The search covers 9 crystals of three elements. The goal is an effective hole mass of 1.671 mₑ within 0.040 mₑ, calculated for each candidate in turn with PBE in GPAW 26.7.0. The table below lists the band gap of each candidate, taken from earlier calculations.

| candidate | structure | band gap (eV) |
|---|---|---|
| Al5InP6 | Cm | 1.760 |
| SnPb2Se4 | Ama2 | 1.269 |
| Pb3TeSe2 | Immm | 0.403 |
| Zn5SnS6 | P3m1 | 0.473 |
| Li3AgCl4 | Pm-3m | 1.689 |
| Ge4SnTe5 | Cm | 0.425 |
| Li4Br3Cl | Pm-3m | 5.183 |
| ScCuS2 | P3m1 | 0.872 |
| Zr3TiO8 | I-42m | 3.373 |

For crystals of three elements, previous calculations show that band gap and effective hole mass mostly rise together. A larger band gap thus points to a larger effective hole mass, and we choose accordingly.

The search begins with SnPb2Se4. The calculation yields an effective hole mass of 1.233 mₑ.

That is too low, so the next candidate has a larger band gap: Zr3TiO8, with 3.373 eV. It gives 1.689 mₑ.

The value is close enough to 1.671 mₑ, so this crystal is the answer.